### Searching crystals of space group P-3m1 for a given elastic constant C11

Target: an elastic constant C11 of 110.7 GPa, within 10.0 GPa. Candidates: 11 crystals of space group P-3m1. Each is calculated in turn with SevenNet-0, using SevenNet 0.13.0.

The volume per atom of each candidate is known from earlier calculations and listed below.

| candidate | volume per atom (Å³) |
|---|---|
| Nb4BTe2C | 16.78 |
| MnCr2Sb3 | 20.40 |
| Na2GaCoO4 | 10.62 |
| TaMoC2 | 11.23 |
| Y2S3 | 23.50 |
| Fe8CoNi3 | 10.39 |
| Zr2VCN2 | 11.44 |
| Fe3Co2Ni | 11.59 |
| Nb4BCO2 | 11.83 |
| V2CrWN4 | 9.14 |
| Ti3SnPb2O9 | 12.47 |

For crystals of space group P-3m1, a larger volume per atom has mostly gone with a lower elastic constant C11 in earlier results, and the choice follows this. The first candidate is Na2GaCoO4. Its elastic constant C11 comes out as 159.8 GPa. To lower the result, the next crystal has a larger volume per atom: Nb4BCO2, 11.83 Å³, giving 361.3 GPa. Nb4BCO2 moved the result away from the target, against the rule of thumb. So volume per atom is not all that counts. The search continues. Since the value is too high, the next candidate has a larger volume per atom: MnCr2Sb3, with 20.40 Å³. Result: 112.5 GPa. This crystal meets the target 110.7 GPa, and the search ends.